Using WC in Quantum ESPRESSO, candidates from 12 crystals of three elements are calculated in turn to find an effective electron mass of 0.465 mₑ, within 0.010 mₑ. Structures were relaxed beforehand with PBEsol. Each candidate and its minimum direct gap, computed earlier:

| candidate | structure | minimum direct gap (eV) |
|---|---|---|
| Al5GaN6 | P3m1 | 3.361 |
| ZrGeO4 | Cmmm | 1.338 |
| BaIF | P4/nmm | 3.732 |
| HfGeO4 | P-42_1m | 2.496 |
| Tl3IBr2 | P-6m2 | 1.589 |
| InAlSb2 | R3m | 0.335 |
| BaBrF | P4/nmm | 4.652 |
| GaInN2 | R-3m | 0.553 |
| BaClF | P4/nmm | 5.221 |
| RuSbS | P2_1/c | 1.088 |
| NaNbO3 | Amm2 | 2.963 |
| YGaN2 | R-3m | 1.892 |

Guide for the choice: in earlier results for crystals of three elements, minimum direct gap and effective electron mass mostly rise together, a larger minimum direct gap with a larger effective electron mass.

BaBrF is calculated first and gives 0.509 mₑ. Since the value is too high, BaIF is tried next for its smaller minimum direct gap of 3.732 eV. It gives 0.462 mₑ. The search ends here, with this crystal as the answer.